This entry searches 12 crystals that contain mercury for one with a minimum optical phonon frequency of 55 cm⁻¹, allowing 1 cm⁻¹. I calculate candidates in turn with PET-OMat-S+D3(BJ), using UPET. Earlier calculations provide the volume per atom for all candidates, listed here.

```
candidate         volume per atom (Å³)
Cd2HgS3 (I-4m2)                   25.4
Cd3Hg3Te4S2 (Pm)                  31.7
Cd5HgTe3Se3 (Cm)                  31.8
ZnHg2S3 (I-4m2)                   23.6
Cd2HgTe2S (Imm2)                  31.5
Cd2HgCl6 (C2/m)                   25.5
Hg2SeS (Pmc2_1)                   27.7
Zn3HgSe4 (Pm)                     24.3
Zn3HgSeS3 (R3m)                   21.7
HgO (C2/c)                        17.0
CdHgTeSe (Pmm2)                   32.0
HgPbI4 (P3m1)                     38.7
```

For crystals that contain mercury, earlier results suggest that a larger volume per atom mostly goes with a lower minimum optical phonon frequency, and the choice of candidates follows this.

First candidate: Hg2SeS, with a minimum optical phonon frequency of 19 cm⁻¹.

That is too low, so the next candidate should have a smaller volume per atom: HgO, with 17.0 Å³. It gives 55 cm⁻¹.

The search is complete after two runs, since this crystal is the one that was looked for.